The task is to find the biaxial strain in its plane that brings the film height of NbSO (single layer) to 2.694 Å, within 0.005 Å. Each run uses PBEsol in Quantum ESPRESSO 7.5. Only the settings -2.4, -1.2, 0, +1.2 and +2.4 % are available for this search.

The first run, at +1.2 %, gives 2.683 Å. The result lies below the target. A second run at +2.4 % shows the direction and gives 2.659 Å.

The value moved away from the target. A run on the other side, at 0 %, gives 2.707 Å. Between the neighbouring settings 0 % and +1.2 % the result passes 2.694 Å, yet neither setting reaches the tolerance. The search reports +1.2 % as the closest, with 2.683 Å, and estimates from a straight line that the target lies at about +0.6 %.